**Screening crystals that contain sulfur for a prescribed density**

Among 10 crystals that contain sulfur, we look for one with a density of 3.55 g/cm³ within 0.20 g/cm³. The density is calculated for one candidate at a time with optB88-vdW in CP2K.

The table gives the known mean atomic mass for every candidate.

| candidate | structure | mean atomic mass (u) |
|---|---|---|
| AlTlSeS | R3m | 86 |
| GeS | rock salt | 52 |
| Li3NbS4 | P-43m | 30 |
| MoS2 | P6_3/mmc | 53 |
| Au3AsSeS2 | Cm | 116 |
| K2PdS2 | Immm | 50 |
| TaWSe2S2 | P-6m2 | 98 |
| MoSnS4 | P-6m2 | 57 |
| PtSO | P4/nmm | 81 |
| ZrHfTi2S8 | P3m1 | 52 |

Earlier results for crystals that contain sulfur show that those with a higher mean atomic mass mostly have a higher density. This guides the choice among the candidates.

Candidate 1 is AlTlSeS. Its density is 6.19 g/cm³. Since the value is too high, MoSnS4 is taken next for its lower mean atomic mass of 57 u. The result is 4.61 g/cm³. A linear estimate from the last two results places the target near a mean atomic mass of 38 u. The closest remaining candidate is Li3NbS4, at 30 u, which gives 1.87 g/cm³. A linear estimate gives a mean atomic mass of about 47 u. Among the remaining candidates, K2PdS2 comes closest at 50 u. It gives 3.43 g/cm³. This value is within the tolerance. The search ends with this crystal, after four runs.